To find which of 11 crystals of two elements reaches a band gap of 3.8 eV (within 0.1 eV), I calculated candidates one after the other using HSE03 in VASP. Relaxation of the structures was done earlier, with PBE+D3(BJ). Below is the mean atomic mass of each candidate, which was known beforehand.

| candidate | structure | mean atomic mass (u) |
|---|---|---|
| SbTe | P6_3/mmc | 124.68 |
| HfSe2 | Pa-3 | 112.14 |
| Sb2O3 | Pccn | 58.30 |
| ZrS2 | CdI2 type | 51.78 |
| SnSe2 | CdI2 type | 92.22 |
| PtTe2 | CdI2 type | 150.09 |
| HfTe2 | CdI2 type | 144.56 |
| WS3 | P6/mmm | 70.00 |
| SnCl4 | P2/c | 52.10 |
| InSe | P-6m2 | 96.90 |
| As2O3 | Pccn | 39.57 |

The guide here was a trend from earlier results for crystals of two elements, in which a higher mean atomic mass mostly comes with a smaller band gap. I started with SbTe, which gave 0.0 eV. Since the result was too low, I moved to a crystal with a lower mean atomic mass, As2O3 (39.57 u), and got 3.8 eV. Since this is within the tolerance, this crystal is the answer, found after two runs.